The aim is to find the thickness of a hydrogen-capped film with (110) faces that gives SiGe (zinc blende) a minimum direct gap of 0.88 eV, within 0.03 eV. This is worked out with a series of calculations using PBEsol in VASP 6.6.1. Runs are possible at 5.9, 7.9, 9.8 and 11.8 Å, and at no other settings.

The first run, at 7.9 Å, gives 1.15 eV. It is too high so far, but one run alone cannot tell us which way to move. A second run at 9.8 Å gives 0.99 eV. The step was in the right direction but too short, so we go on to 11.8 Å and get 0.89 eV. This meets the target of 0.88 eV within the tolerance, so no further runs are needed. In all, the search took three runs.